The question is which of 10 crystals that contain tin reaches a maximum zone-centre phonon frequency without LO shift of 225 cm⁻¹, within 20 cm⁻¹. Candidates are calculated one after another using PBEsol in Quantum ESPRESSO.

Bulk modulus of each candidate, from earlier calculations:

| candidate | structure | bulk modulus (GPa) |
|---|---|---|
| Li2SnO3 | Cmc2_1 | 59.7 |
| Si9Sn | I-4m2 | 86.0 |
| SnC | wurtzite | 136.5 |
| Mg2SiSnN4 | I-4 | 151.4 |
| In2Sn | antifluorite | 42.7 |
| SiSnC2 | P3m1 | 167.9 |
| GeSn | zinc blende | 53.0 |
| SnSb2O6 | P-31m | 100.9 |
| SnO2 | I4_1/amd | 153.2 |
| SnPbO3 | cubic perovskite | 163.9 |

Earlier results for crystals that contain tin show that those with a higher bulk modulus mostly have a higher maximum zone-centre phonon frequency without LO shift. This guides the choice.

Starting with In2Sn: 109 cm⁻¹. Since the value is too low, Li2SnO3 is tried next for its higher bulk modulus of 59.7 GPa. It gives 684 cm⁻¹. A straight line through the last two results puts the target at a bulk modulus of about 46.1 GPa. Of those left, GeSn comes nearest (53.0 GPa) and gives 227 cm⁻¹. This is the crystal sought, and the search ends.